I wanted to find the strain along [0001] under uniaxial stress at which Sc3InN4 (R-3m) has a density of 5.415 g/cm³, give or take 0.004 g/cm³, and used PBEsol in VASP to get there. The only settings I can do runs at are 0, +0.8, +1.6 and +2.4 %.

My first run was at +0.8 %, which gives 5.472 g/cm³. The current value is too high. I went to +1.6 % because stretching a crystal usually lowers its density, and that run returned 5.445 g/cm³. A linear estimate from the last two runs gives roughly +2.49 %, so the next run was at +2.4 %, the closest I can do, with 5.417 g/cm³. This is close enough to 5.415 g/cm³, so no further runs were needed.